At which biaxial strain in the (001) plane does the density of Fe2NiPt (P2/m) reach 11.754 g/cm³, within 0.020 g/cm³? This section answers the question with PBE calculations in VASP 6.6.1. Calculations are available only at -1.5, -0.75, 0, +0.75 and +1.5 %.

The initial run is made at 0 % and gives 11.886 g/cm³.

It is known that stretching a crystal usually lowers its density. Given a result that is too high, the search continued with +1.5 %, which gave 11.644 g/cm³.

A straight line through the previous two results crosses the target at about +0.82 %. Taking the nearest available setting, +0.75 %, yields 11.763 g/cm³.

The value falls within the tolerance, which ends the search after three runs.